I looked for the share of Ge replaced by C at which Si7Ge8Sn (F-43m) has a longitudinal speed of sound of 9.22 km/s, allowing 0.20 km/s either way, and used LDA in the unnamed code for every run. The available settings are 0, 12.5, 62.5, 87.5 and 100 %. No runs are possible between or beyond these values.

I began with a run at 12.5 % and got 6.05 km/s. The value is too low, and one run alone does not show the direction. A second run at 87.5 % gave 9.14 km/s. Since this lies within the tolerance, no further runs were needed. The search took two runs in total.